Searching single layers for a target ionisation energy

Target: an ionisation energy of 6.972 eV, within 0.100 eV, from a pool of 16 single layers. Each run covers one candidate, using HSEsol in VASP. All crystal structures used here come from an earlier relaxation with r2SCAN+D3(BJ). The table below lists the band gap for each candidate, as known from earlier calculations.

| candidate | band gap (eV) |
|---|---|
| InSbS | 2.439 |
| PbI2 | 3.224 |
| CdBr2 | 4.471 |
| Hf2TiSe3S3 | 0.973 |
| ScHO2 | 5.336 |
| As | 2.292 |
| V2O5 | 3.655 |
| HfSnS4 | 1.107 |
| Bi2Te2S | 1.394 |
| Bi2Te2Se | 1.309 |
| BiSb5Te9 | 1.014 |
| Sb2Te3 | 1.025 |
| In2TeSe | 2.093 |
| Sb2S3 | 1.157 |
| BiSbTe2Se | 1.091 |
| WS2 | 2.308 |

Guiding the search is a trend seen earlier in single layers, whose members with a larger band gap mostly show a higher ionisation energy. First up is As: 5.938 eV. Since the result falls short, the next pick has a larger band gap: V2O5 at 3.655 eV, yielding 9.933 eV. A straight line through the last two results puts the target at a band gap of about 2.645 eV. Of the candidates left, InSbS comes nearest with 2.439 eV, and it gives 5.806 eV. A linear estimate based on the last two results gives a band gap of about 2.783 eV. Of the remaining crystals, PbI2 is closest at 3.224 eV, and its result is 6.994 eV. That matches the target of 6.972 eV, and the search among crystals stops here.